We search 14 crystals of the Cu3Au type that contain copper for a lattice parameter a of 3.7079 Å, within 0.0100 Å. Each candidate needs its own calculation. These use MACE-MPA-0 in MACE.

For all candidates, the mean atomic mass is known in advance. It is listed below.

```
candidate  mean atomic mass (u)
Ni3Cu                        60
CuAu3                       164
GaCu3                        65
Al3Cu                        36
MnCu3                        61
TaCu3                        93
Co3Cu                        60
Cu3Pt                        96
Cu3Au                        97
AlCu3                        54
CuPt3                       162
FeCu3                        62
CoCu3                        62
Cu3Pd                        74
```

For crystals of the Cu3Au type that contain copper, earlier results link two properties. A higher mean atomic mass mostly comes with a larger lattice parameter a. We pick candidates with this in mind.

We begin with Cu3Pd, which gives 3.7245 Å.

The last result is too high. We therefore try GaCu3, whose mean atomic mass of 65 u is lower. This gives 3.7011 Å.

The result is close enough to the target. This crystal is the answer.